Here the question is which of 8 crystals of space group P-3m1 reaches a transverse speed of sound of 3.182 km/s within 0.080 km/s, answered by calculating one candidate at a time with PET-OMat-S in UPET. Each candidate's volume per atom has been obtained in earlier calculations. The values are summarised in the following table.

| candidate | volume per atom (Å³) |
|---|---|
| CoAgSn2 | 20.316 |
| FeMo2 | 14.412 |
| Al6Cu2Ru | 16.414 |
| CaGa2H2 | 14.447 |
| ZrTa5C6 | 11.486 |
| InAuSn2 | 28.505 |
| Hf2TiCrN4 | 10.915 |
| Zr2CrCN2 | 11.278 |

Earlier results for crystals of space group P-3m1 show that those with a larger volume per atom mostly have a lower transverse speed of sound. This trend guided the choice of candidates.

Calculation starts with FeMo2, which gives 2.582 km/s. Since the value is below the target, the next choice is Zr2CrCN2, whose volume per atom is smaller at 11.278 Å³. The result is 4.784 km/s. The value lies above the target. The search therefore moves to ZrTa5C6, whose volume per atom of 11.486 Å³ is larger, and obtains 3.774 km/s. At the end of the search, no candidate matched. The results so far, combined with the rule that guided the selection, narrow the expected volume per atom to values between 11.486 Å³ and 14.412 Å³. No candidate left untried falls within these bounds. The closest result, 3.774 km/s, was obtained for ZrTa5C6 over three runs in total.